At what biaxial strain in the (0001) plane does the mean nearest-neighbour distance of GaBP2 (P3m1) reach 2.0632 Å, within 0.0010 Å? Calculations with SevenNet-l3i5 in SevenNet 0.13.0 answer this. The choice of setting is limited to -2, -1, 0, +1 and +2 %.

At 0 %, the result is 2.0744 Å. So far the result is too high. We know that stretching a crystal usually moves its atoms apart. That points to -1 %, which gives 2.0686 Å.

A straight line through the last two results points to -1.9 %. The nearest setting we can use is -2 %. It gives 2.0637 Å. This meets the target, 2.0632 Å, within the tolerance. The search took three runs.

The following table gathers the runs above in the order made.

| strain (%) | mean nearest-neighbour distance (Å) |
|---|---|
| 0 | 2.0744 |
| -1 | 2.0686 |
| -2 | 2.0637 |